We have 9 crystals of three elements and want the one with a minimum direct gap of 0.836 eV, allowing 0.090 eV. The minimum direct gap is calculated with LDA in Quantum ESPRESSO 7.5 for one candidate at a time. For the geometry, we used structures that had already been relaxed with PBEsol.

The table below lists the mean atomic mass of each candidate, which is already known.

```
candidate          mean atomic mass (u)
ScGaN2 (R-3m)                      35.7
HfTiO4 (P2_12_12)                  48.4
LiBC (P6_3/mmc)                     9.9
GeC2O6 (C222)                      21.4
AlIn3P4 (R3m)                      61.9
MgGeAs2 (I-42d)                    61.7
AgSbSe2 (P3m1)                     96.9
KCuO (I4/mmm)                      39.5
Ga4In3P7 (R3m)                     60.0
```

Earlier results for crystals of three elements show that those with a higher mean atomic mass mostly have a smaller minimum direct gap. We use this to guide the choice. We start with HfTiO4. Its minimum direct gap is 2.703 eV. Since we are above the target, we move to a higher mean atomic mass and try AgSbSe2, with a mean atomic mass of 96.9 u. This gives 0.442 eV. Since we are below the target, we move to a lower mean atomic mass and try AlIn3P4, with a mean atomic mass of 61.9 u. This gives 0.872 eV. We are within the tolerance now, so the search stops here with this crystal after three runs.